Finding the biaxial strain in the (0001) plane at which Zr2SnC (P6_3/mmc) reaches a given density

In this exercise we look for the biaxial strain in the (0001) plane at which Zr2SnC (P6_3/mmc) has a density of 7.039 g/cm³, within 0.010 g/cm³. The calculations are done with r2SCAN in VASP. Only the settings -1.5, -0.75, 0, +0.75 and +1.5 % are open to calculation, so the search proceeds over this list alone.

The first run, at +0.75 %, gives 7.115 g/cm³. At this stage the value is too high. It is known that stretching a crystal usually lowers its density, and so the setting +1.5 % should bring the value closer to the target. The run gives 7.043 g/cm³. That is close enough to 7.039 g/cm³ to meet the tolerance, and the search is therefore finished.